Out of 14 crystals of space group P-4m2, which one has an effective hole mass of 1.22 mₑ, within 0.10 mₑ? We calculate effective hole mass one candidate at a time with LDA in CP2K.

For each candidate, the minimum direct gap is already known from earlier calculations, as shown in the table.

| candidate | minimum direct gap (eV) |
|---|---|
| In6AsP5 | 0.3 |
| GaInAsP | 0.3 |
| ZrTiCo2As2 | 1.4 |
| Sc2AlInN4 | 1.9 |
| Al2SbAs | 0.8 |
| CaZnO2 | 2.0 |
| MgHgS2 | 1.0 |
| Al3InP4 | 1.5 |
| TiSiS4 | 1.1 |
| GeSnC14 | 2.1 |
| CsKMgSe2 | 1.7 |
| Ga3InP4 | 1.2 |
| ZrTiCo2Sb2 | 1.2 |
| Mg3HgS4 | 1.6 |

Earlier results for crystals of space group P-4m2 show that those with a larger minimum direct gap mostly have a larger effective hole mass. We can use that to guide the choice.

1. First up is Sc2AlInN4: 5.76 mₑ.
2. The value being too high, the search turns to In6AsP5, which has a smaller minimum direct gap (0.3 eV). Its calculated value is 0.07 mₑ.
3. From a straight line through the last two results, the target sits at about 0.6 eV in minimum direct gap. Nearest of the remaining candidates is Al2SbAs (0.8 eV), which gives 0.20 mₑ.
4. This is too low. A crystal with a larger minimum direct gap is next. This is Ga3InP4, with a minimum direct gap of 1.2 eV. It gives 0.18 mₑ.
5. So Ga3InP4 took us further from the target, even though minimum direct gap said otherwise. Minimum direct gap is only a rough guide, and the search continues. Since the result is below the target, we pick Mg3HgS4 with its larger minimum direct gap of 1.6 eV. That gives 0.56 mₑ.
6. Since the result is below the target, we pick CsKMgSe2 with its larger minimum direct gap of 1.7 eV. That gives 1.25 mₑ.

This crystal fits, and the search ends after six runs.